Calculations with PET-OMat-S in UPET 0.3.1 are used to locate the biaxial strain in the (001) plane at which the in-plane stress of SiO2 (rutile) reaches -6.87 GPa to within 1.00 GPa. Runs are limited to -2, -1, +1 and +2 %, and no intermediate settings are available.

We begin at +2 %, which gives 7.99 GPa.

So far the value is too high. It is known that more stretching needs more tensile stress. The search therefore moves to +1 %, which gives 4.27 GPa.

Drawing a straight line through the two most recent points gives about -2.0 % for the target. The closest setting we can use is -2 %, and it yields -10.18 GPa.

A linear estimate from the last two results places the target near -1.3 %. We therefore run at -1 %, the closest available setting, and obtain -4.69 GPa.

The target of -6.87 GPa falls between the results obtained for -2 % and -1 %, two adjacent settings, and both miss it by more than the tolerance. The search therefore ends with -1 % as the closest setting, at -4.69 GPa. A straight line through the two results reaches the target near -1.4 %.